Suppose we want the minimum optical phonon frequency of InP (zinc blende) to be 324.63 cm⁻¹, give or take 0.70 cm⁻¹. What strain along [111] under uniaxial stress is needed? Calculations with Vashishta, using LAMMPS, will tell us. Runs are possible at -2, -1, +1 and +2 %, and at no other settings in between or beyond these.

We begin at +1 %, which gives 315.10 cm⁻¹. That is too low, and a single run cannot tell us which way to go, so we make a second run at +2 %. It gives 308.78 cm⁻¹. Using a linear estimate based on the last two runs, the target should lie at about −0.5 %. We try −1 %, the nearest available setting, which gives 322.88 cm⁻¹. The last step went the right way but not far enough, so we go further, to −2 %. This gives 324.65 cm⁻¹. That is close enough to the target of 324.63 cm⁻¹, and we can stop. For the record, interpolation between the runs puts exactly 324.63 cm⁻¹ at about −1.99 %.